The task is to find, among 12 crystals that contain germanium, a crystal whose effective hole mass is 1.07 mₑ to within 0.07 mₑ. The effective hole mass is computed with optB88-vdW in SIESTA, one crystal after another. Earlier calculations give the minimum direct gap of each candidate, as listed in the table below.

```
candidate  structure  minimum direct gap (eV)
GeSnO2        Cmc2_1                     2.00
Li2MoGeO6        R-3                     2.38
ZrGeCl6        P-31m                     2.55
Al2GeSe        I-42d                     1.34
Sc4GeTe7       P-3m1                     1.07
GeSnO3          Amm2                     1.90
Ba2SiGeN4        I-4                     2.58
Si3Ge3N8          Pm                     3.00
ZnGeN2          R-3m                     0.75
Sc2Ge2S5       P-3m1                     1.16
Ge7SnTe8          Cm                     0.63
GeSn3Se4          Pm                     1.01
```

In earlier work on crystals that contain germanium, crystals with a larger minimum direct gap mostly had a larger effective hole mass. We rely on this trend, within crystals that contain germanium, to pick the next candidate.

1. For GeSnO2, the first crystal we calculate, the effective hole mass is 1.23 mₑ.
2. The value exceeds the target, so GeSnO3, with a smaller minimum direct gap of 1.90 eV, comes next and gives 2.25 mₑ.
3. For GeSnO3 the rule of thumb fails, since its result lies further from the target. Other factors besides the minimum direct gap matter, and the search continues. Since the value is too high, the next candidate should have a smaller minimum direct gap. For Ge7SnTe8 (0.63 eV), the result is 1.07 mₑ.

That makes it the crystal we set out to find.